For HfSe2 (CdI2 type), the share of Se replaced by Te giving a lattice parameter c of 6.5417 Å, within 0.0300 Å, was sought. The runs used rVV10 in the unnamed code. Runs were available for 0, 25, 50, 75 and 100 %, and only for these.

The run at 0 % came first and yielded 6.2009 Å.

With the first run at the end of the range and its value too low, only one direction was left to search. The run at 50 % followed and returned 6.5600 Å. This lay close enough to 6.5417 Å, and the search was ended after two runs.